At which strain along [0001] under uniaxial stress does the band gap of AlIn2N3 (P-3m1) come to 1.991 eV, within a tolerance of 0.020 eV? Calculations with GLLB-SC, carried out in GPAW 26.7.0, are used to answer this. Structural relaxation had been carried out beforehand with PBEsol, and the resulting structures were used without further change. Runs were possible at -2.4, -1.2, 0, +1.2 and +2.4 % only, and the discussion below is confined to these settings.

Beginning at 0 %, the first run returns 2.096 eV.

The value lies above the target. To establish the direction of the dependence, the calculation is repeated at −2.4 %, where the result is 2.193 eV.

Linear estimation from the two latest runs suggests a setting of about +2.6 %. The nearest available choice, +2.4 %, is calculated next and yields 1.796 eV.

With the target bracketed by the runs at 0 % and +2.4 %, the next setting, +1.2 %, is taken from between them. It yields 1.979 eV.

This lies within the tolerance, and the search therefore ends after four runs.

By interpolation between the results, the setting for exactly 1.991 eV is estimated at about +1.08 %.

In summary, the complete sequence of runs is set out in the following table.

```
strain (%)  band gap (eV)
0                   2.096
−2.4                2.193
2.4                 1.796
1.2                 1.979
```